We searched for the pressure that gave BaNa4N2 (I4_1/amd) a mean nearest-neighbour distance of 2.38 Å, within 0.01 Å. The calculations used PBE in Quantum ESPRESSO. We could run the calculations at 0, 2, 4 and 6 GPa and at no other settings.

A first run at 2 GPa came out at 2.42 Å. The current value was too high. The next step followed from the fact that pressure usually brings the atoms closer together. We chose 6 GPa. It gave 2.35 Å. Fitting a straight line to the last two points gave about 4.3 GPa. At 4 GPa, the nearest available setting, the value was 2.38 Å. That met the tolerance. The search was over after three runs.